The strain along [111] under uniaxial stress at which ZnGa2O4 (spinel) reaches a chosen minimum direct gap

For ZnGa2O4 (spinel), the minimum direct gap is to be brought to 2.43 eV, within 0.01 eV, by choosing the strain along [111] under uniaxial stress. Calculations with PBEsol in Quantum ESPRESSO at different settings settle the question. Calculations are available only at 0, +1.2, +2.4 and +3.6 %, so the answer has to be chosen from among these settings.

At 0 %, the first run gives a value of 2.70 eV.

We started at one end of the available settings, and the value there is too high. Only the settings on the opposite side can help, so the next run uses +1.2 % and yields 2.61 eV.

The linear estimate from the last two runs is about +3.6 %, so the next run is at the nearest available setting, +3.6 %. It gives 2.42 eV.

With this result inside the tolerance, the search is finished.

In order of execution, the runs just described are summarised below.

```
strain (%)  minimum direct gap (eV)
0                              2.70
1.2                            2.61
3.6                            2.42
```